Which of 11 crystals that contain iron has a longitudinal speed of sound of 5.102 km/s, within 0.100 km/s? To find out, the longitudinal speed of sound is calculated with PET-OMat-S in UPET for one candidate at a time. The table below gives the mean atomic mass of each candidate, which is known beforehand.

| candidate | mean atomic mass (u) |
|---|---|
| Nb3V3Fe2 (R3m) | 68 |
| VFeSi (half-Heusler) | 45 |
| Fe4Co5NiRu2 (I4/mmm) | 65 |
| ZnFe3C (Pm-3m) | 49 |
| NdFeAgSi3 (P-6m2) | 65 |
| MgZnFeNi (Pmm2) | 51 |
| Fe4Ni2PdPt (P4/mmm) | 80 |
| Al5Fe3 (P4/mmm) | 38 |
| Fe2N3 (P-3m1) | 31 |
| NdFeCuSi3 (P-6m2) | 58 |
| FeCoNi2 (Pmma) | 58 |

The search is guided by a trend seen in earlier results for crystals that contain iron, namely that those with a higher mean atomic mass mostly have a lower longitudinal speed of sound.

Our first calculation is for Fe4Co5NiRu2, and the result is 5.251 km/s. We are above the target, so a crystal with a higher mean atomic mass comes next. For Nb3V3Fe2, with 68 u, the value is 5.829 km/s. Contrary to the rule of thumb, Nb3V3Fe2 takes us further from the target. The mean atomic mass evidently does not decide the matter alone, and we continue. To bring the value down, the next candidate is Fe4Ni2PdPt, with a higher mean atomic mass, namely 80 u. Its result is 5.098 km/s. The result agrees with the target within the tolerance, so the search ends with this crystal.